Our task is to find, among 11 crystals of four elements, a crystal whose maximum zone-centre phonon frequency without LO shift equals 542 cm⁻¹ within 30 cm⁻¹. Calculations with MACE-MPA-0 in MACE are carried out for one candidate at a time. We have at our disposal the mean atomic mass of each candidate, listed in the table below.

| candidate | structure | mean atomic mass (u) |
|---|---|---|
| Ti3Co3SiGe2 | P-6 | 55 |
| ScGaIn4N6 | C2/m | 55 |
| GaInAgPt | F-43m | 122 |
| Lu4TiSe4O4 | C2/m | 87 |
| Zr4Ni4Si3Ge | Pm | 63 |
| KHf2BiO6 | P4/mmm | 70 |
| MgMnGe2N4 | Cm | 35 |
| MnFeNi3Pd3 | P4mm | 76 |
| CdSn2Pb3Te6 | Amm2 | 145 |
| Na3Tl2Ag3Se4 | Cm | 93 |
| HfNbPb2O6 | P4mm | 78 |

For crystals of four elements, earlier results indicate that the maximum zone-centre phonon frequency without LO shift is mostly lower where the mean atomic mass is higher. The choice of candidate is guided accordingly.

For GaInAgPt, the first candidate, the maximum zone-centre phonon frequency without LO shift is found to be 141 cm⁻¹. This is too low, so a crystal with a lower mean atomic mass is taken next: KHf2BiO6, with a mean atomic mass of 70 u. It gives 772 cm⁻¹. A straight line through the last two results puts the target at a mean atomic mass of about 89 u. Of the remaining candidates, Lu4TiSe4O4 comes nearest (87 u), and it gives 544 cm⁻¹. The result matches the target of 542 cm⁻¹ within the tolerance, so this is the crystal we were looking for.